**The share of Se replaced by S at which Cd3HgSe4 (Pm) reaches a given lattice parameter b**

The question here is what share of Se replaced by S brings the lattice parameter b of Cd3HgSe4 (Pm) to 4.34 Å, within 0.01 Å. Runs with PBE in GPAW are used to find it. Calculations exist at 0, 25, 50, 75 and 100 %. Settings in between were not run.

The first setting tried is 50 %, and the result is 4.29 Å. This is too low. With one run it is not yet clear which way to go, so a second run is made at 100 %. It gives 4.21 Å.

The last two runs define a straight line that meets the target at about 19 %. The nearest setting available is 25 %, where the calculation gives 4.34 Å. This is within the tolerance, and the search ends after three runs.